Screening crystals that contain cobalt by maximum zone-centre phonon frequency without LO shift

Here the question is which of 15 crystals that contain cobalt reaches a maximum zone-centre phonon frequency without LO shift of 313.33 cm⁻¹, within 10.00 cm⁻¹. We answer it by calculating one candidate after another with MACE-MPA-0 in MACE.

For each candidate, earlier calculations already provide the mean nearest-neighbour distance. The following table summarises these values.

\begin{tabular}{lrr}
\hline
candidate & structure & mean nearest-neighbour distance (Å) \\
\hline
TiNbCo9W & P4mm & 2.5382 \\
Co3PdRuSi10 & Imm2 & 2.3312 \\
FeCo3Ni3Pt & P4mm & 2.5176 \\
CoPtB & Ima2 & 2.1597 \\
Mn3CoTe4 & C2/m & 2.7493 \\
Zn5CoO6 & Cm & 1.9991 \\
AlCoCu & I4mm & 2.4544 \\
CoIrSi2 & Pmc2\_1 & 2.3159 \\
CaCoSO & Cmcm & 2.2030 \\
MnCoIrSi & F-43m & 2.5320 \\
AlCo2Ag & P4/mmm & 2.6423 \\
Ta2Co3Si4 & P-3m1 & 2.3415 \\
Co4NiRu5 & P4/mmm & 2.5375 \\
Mn3Ga2Co6Si & I4/mmm & 2.4491 \\
Ta3Co3SiGe2 & P-6 & 2.4373 \\
\hline
\end{tabular}

For crystals that contain cobalt, earlier results link a larger mean nearest-neighbour distance to a lower maximum zone-centre phonon frequency without LO shift in most cases, and the search relies on this link.

The search starts with TiNbCo9W, whose maximum zone-centre phonon frequency without LO shift comes out at 276.02 cm⁻¹. Since the value is too low, the search moves to AlCoCu, whose mean nearest-neighbour distance is smaller at 2.4544 Å. Its result is 283.99 cm⁻¹. A linear estimate calls for a mean nearest-neighbour distance of about 2.1459 Å. The nearest candidate still untried is CoPtB, at 2.1597 Å, and its result is 451.12 cm⁻¹. The linear estimate from the two latest results points to a mean nearest-neighbour distance near 2.4027 Å. The closest remaining candidate is Ta3Co3SiGe2, at 2.4373 Å, which yields 386.45 cm⁻¹. Too high, so we pick a crystal with a larger mean nearest-neighbour distance. The choice is Mn3Ga2Co6Si, at 2.4491 Å, which gives 311.66 cm⁻¹. This crystal is the one the search looks for, so the search ends.